The question here is which of 10 crystals of the CdI2 type has a minimum optical phonon frequency of 101.2 cm⁻¹, within 4.0 cm⁻¹. We calculate the minimum optical phonon frequency for one candidate at a time with LDA in CP2K.

We start from the mean nearest-neighbour distance of the candidates, which earlier calculations have already provided.

| candidate | mean nearest-neighbour distance (Å) |
|---|---|
| NiTe2 | 2.561 |
| TiSe2 | 2.516 |
| Al2Ga | 2.815 |
| Al2Ni | 2.420 |
| VS2 | 2.310 |
| SiTe2 | 2.702 |
| ZrS2 | 2.528 |
| TiS2 | 2.382 |
| VSe2 | 2.445 |
| SnSe2 | 2.700 |

The choice is guided by a trend seen in earlier results for crystals of the CdI2 type: the ones with a larger mean nearest-neighbour distance mostly have a lower minimum optical phonon frequency. We start with TiSe2, which gives 144.2 cm⁻¹. The result is above the target, so we move to a larger mean nearest-neighbour distance and try SnSe2, at 2.700 Å. It gives 129.4 cm⁻¹. Too high, so the next candidate should have a larger mean nearest-neighbour distance. We take Al2Ga (2.815 Å) and get 60.4 cm⁻¹. A straight line through the last two results puts the target at a mean nearest-neighbour distance of about 2.747 Å. Of the candidates left, SiTe2 comes nearest (2.702 Å), and it gives 85.2 cm⁻¹. After four runs, the search ends without a hit. The results and the search rule point to a mean nearest-neighbour distance between 2.700 Å and 2.702 Å for the crystal we are after, and no candidate left on the list sits there. Closest result: SiTe2, with 85.2 cm⁻¹.